### Search over pressure for a set lattice parameter a in FeNi (CsCl type)

Calculations with revPBE, run in VASP, are used to find the pressure at which FeNi (CsCl type) has a lattice parameter a of 2.8599 Å to within 0.0020 Å. No settings other than 0, 2.5, 5 and 7.5 GPa are available for calculation.

At 5 GPa, the first result is 2.8458 Å.

0 GPa is chosen next because the value is too low and pressure usually shortens the lattice parameters. It gives 2.8734 Å.

A linear estimate from the last two runs puts the target near 2.4 GPa. The closest setting available, 2.5 GPa, gives 2.8592 Å.

This is within the tolerance, so the search ends.